PBE calculations in VASP 6.6.1 are run on 8 crystals of two elements, one at a time, until one shows a density of 9.00 g/cm³ within 0.30 g/cm³.

The following table gives the mean atomic mass, already known, for each candidate.

```
candidate    structure  mean atomic mass (u)
Pd2Te             R-3m                   113
TaRu2      cubic Laves                   128
BeSe3         P6_3/mmc                    61
KZr               Pmma                    65
CdSe        P2_12_12_1                    96
Na3B2            P-3m1                    18
Si3Sn2           P-62m                    64
Sm3Ta            Fm-3m                   158
```

Earlier calculations on crystals of two elements show mean atomic masses and densities rising mostly together: a higher mean atomic mass tends to come with a higher density. The search relies on this. We begin with TaRu2. Its density comes out as 13.61 g/cm³. To bring the value down, the next choice has a lower mean atomic mass: KZr, with 65 u, giving 2.76 g/cm³. A straight line through the last two results puts the target at a mean atomic mass of about 101 u. Of the remaining candidates, CdSe comes nearest (96 u) and gives 4.59 g/cm³. The last result is below the target, so Pd2Te follows, whose mean atomic mass of 113 u is higher. It yields 9.20 g/cm³. This crystal is the match, and the search concludes.